The target is a density of 8.546 g/cm³, with a tolerance of 0.300 g/cm³, among 8 crystals of space group I4/mmm. Each candidate is calculated in turn with PET-OMat-S in UPET.

For each candidate, the table gives the mean atomic mass, which is known beforehand.

| candidate | mean atomic mass (u) |
|---|---|
| ZrAl8 | 34 |
| LaMn4In8 | 98 |
| BaNi2As2 | 81 |
| HfV2CN2 | 53 |
| Hf2VRu2N5 | 68 |
| Pt5Ir4 | 194 |
| CaCo2As2 | 62 |
| YScSi | 54 |

Among crystals of space group I4/mmm, a higher mean atomic mass has mostly gone with a higher density in earlier results, and the search uses this as a guide.

For YScSi, the first candidate, the result is 3.928 g/cm³.

The result falls short of the target. Moving to a higher mean atomic mass, the next candidate is LaMn4In8 (98 u), which gives 8.450 g/cm³.

This is the crystal that was looked for, so the search ends here.